Target: a volume per atom of 22.683 Å³ for Ga2Se5 (C2/m), within 0.100 Å³. I vary the share of Se replaced by S and calculate with MACE-MPA-0+D3(BJ), using MACE. I can only run the calculation at 0, 40, 60, 80 and 100 %.

At 40 % the result is 23.531 Å³. Too high, direction unknown. I try 60 % and get 22.674 Å³. This result is within the tolerance, so no further runs are needed.